At which biaxial strain in the (001) plane does the band gap of K2NiO2 (I4/mmm) come to 0.71 eV, within 0.01 eV? I used PW91 calculations in SIESTA to find out. I can only run the calculation at the following settings: -3.6, -2.4, -1.2 and 0 %.

The first run, at 0 %, gives 0.77 eV. The first run was at an extreme setting and gave a value that was too high. Only settings on one side of it remain, so I continued with -2.4 %, which gives 0.65 eV.

A straight line through the last two runs reaches the target at about -1.2 %. The nearest setting available is -1.2 %, which gives 0.71 eV. I accepted this value, since it lies within the tolerance, and made no further runs.

All runs are collected in the following table in the order in which they were carried out.

| strain (%) | band gap (eV) |
|---|---|
| 0 | 0.77 |
| -2.4 | 0.65 |
| -1.2 | 0.71 |